We ask which of 15 films with (0001) faces has a work function of 4.299 eV, within 0.060 eV. The work function is calculated with r2SCAN in VASP 6.6.1, one candidate at a time.

Each candidate's mean nearest-neighbour distance is known from earlier calculations. These values are shown below.

| candidate | crystal structure | film | mean nearest-neighbour distance (Å) |
|---|---|---|---|
| Al(0001) | P6_3/mmc | 16.5 Å | 2.8081 |
| ScCd3(0001) | P6_3/mmc | 9.6 Å | 3.0225 |
| Al4CoIr2(0001) | R-3m | 19.9 Å | 2.4906 |
| La(0001) | hcp | 11.9 Å | 3.5907 |
| HfTi3(0001) | P6_3/mmc | 7.0 Å | 2.8401 |
| Te(0001) | P3_121 | 9.9 Å | 2.7746 |
| Zr3N2(0001) | R-3c | 7.8 Å | 2.1509 |
| CrSi2(0001) | P6_422 | 10.5 Å | 2.3963 |
| Ni3Sn(0001) | P6_3/mmc | 6.3 Å | 2.5321 |
| WMo2(0001) | CdI2 type | 10.9 Å | 2.5995 |
| WSn2(0001) | P6_222 | 15.0 Å | 2.7922 |
| MoSi2(0001) | P6_222 | 6.6 Å | 2.5121 |
| BaPb3(0001) | R-3m | 14.2 Å | 3.3735 |
| Sb(0001) | R-3m | 7.4 Å | 2.9303 |
| Ru(0001) | hcp | 10.7 Å | 2.5904 |

Among films with (0001) faces, a larger mean nearest-neighbour distance has mostly gone together with a smaller work function in earlier results, and the search makes use of this.

The first candidate is Te(0001), and its work function comes out as 4.665 eV. As the value is too high, the next candidate should have a larger mean nearest-neighbour distance. For ScCd3(0001), with 3.0225 Å, the calculation gives 3.974 eV. Drawing a straight line through the two most recent results, the target corresponds to a mean nearest-neighbour distance of roughly 2.9059 Å. Of the candidates left, Sb(0001) (2.9303 Å) is nearest, and its result is 4.329 eV. This crystal is therefore the one being looked for, and the search stops.